**Adjusting the biaxial strain in the (110) plane until W3MoO12 (P4/mmm) has the wanted mean nearest-neighbour distance**

I search for the biaxial strain in the (110) plane that gives W3MoO12 (P4/mmm) a mean nearest-neighbour distance of 1.908 Å, within 0.002 Å. The runs use r2SCAN in VASP. I can run the calculations at -2.4, -1.2, 0, +1.2 and +2.4 % and at no other settings.

Starting at 0 %, I get a value of 1.901 Å. So far the value comes out too low. I choose +2.4 % next because stretching a crystal usually moves its atoms apart, and it gives 1.917 Å.

Drawing a straight line through the last two results, I expect the target near +1.0 %. I run the nearest available setting, +1.2 %, and get 1.909 Å. This meets the target 1.908 Å within the tolerance, so no further runs are needed.